## Biaxial strain in the (0001) plane required for a target density in Cu3Ge (P-6m2)

This search determines the biaxial strain in the (0001) plane that gives Cu3Ge (P-6m2) a density of 8.247 g/cm³ within 0.010 g/cm³. Each run is a PET-OMat-S calculation in UPET. Only the following settings can be computed: -1.5, -0.75, 0, +0.75 and +1.5 %.

The first run, at -1.5 %, gives 8.320 g/cm³.

The next run uses 0 % and gives 8.182 g/cm³. It was chosen because the value so far is too high and stretching a crystal usually lowers its density.

The last two runs define a straight line that meets the target at about -0.71 %. Running at the nearest available setting, -0.75 %, gives 8.253 g/cm³.

This run is within the tolerance. No further settings are tried.